At which biaxial strain in the (100) plane does the band gap of Sc2Ge2O7 (C2/m) reach 4.77 eV, within 0.02 eV? MS1 calculations in VASP are used to find out. Runs are available only at -1.5, -0.75, 0, +0.75 and +1.5 %.

At -1.5 %, the starting point, the result is 5.03 eV. A run at one limit of the range gave a value that is too high. The search can only move inward from there. Next comes 0 %, with a result of 4.93 eV. From the last two runs, a straight line places the target at roughly +2.40 %, so the nearest available setting, +1.5 %, is run next and gives 4.73 eV. The results at 0 % and +1.5 % lie on either side of the target. The run at +0.75 % in between gives 4.84 eV. The target of 4.77 eV lies between the results for the neighbouring settings +0.75 % and +1.5 %, but neither is within the tolerance. The closest is +1.5 %, with 4.73 eV. A straight line between the two results reaches the target at about +1.23 %.